Determination of the share of Ta replaced by Nb at which Ta2O5 (Cmmm) attains a given density

The question to be answered is at which share of Ta replaced by Nb the density of Ta2O5 (Cmmm) reaches 6.289 g/cm³, within 0.200 g/cm³. It is answered by calculations with SevenNet-l3i5 in SevenNet. The settings at which a calculation may be performed are restricted to 0, 25, 50, 75 and 100 %.

At 25 %, the calculation yields 6.635 g/cm³.

As the result lies too high and one run gives no direction, a second calculation is carried out at 50 %. It yields 5.869 g/cm³. The target of 6.289 g/cm³ cannot be met with the available settings. It falls between the results for the adjacent settings 25 % and 50 %, neither of which is close enough. The setting 25 % is the nearest, with 6.635 g/cm³. By straight-line interpolation, the target would be reached at about 36 %.